**Finding the strain along a shortest lattice vector under uniaxial stress that gives Bi3SbTe6 (single layer) a desired minimum direct gap**

Calculations with PBEsol in GPAW 26.7.0 are used to determine the strain along a shortest lattice vector under uniaxial stress at which Bi3SbTe6 (single layer) reaches a minimum direct gap of 1.06 eV, allowing a deviation of 0.01 eV. Calculations are available only at 0, +0.5, +1 and +2 %, so the answer can be given only in terms of these settings.

The first setting tried is 0 %, which gives 1.13 eV. With the first run at one end of the range producing a value that was too high, only settings lying on one side were left to examine. Of these, +1 % came next, and the result was 1.05 eV. Since this agrees with the target of 1.06 eV within the tolerance, no further runs are needed.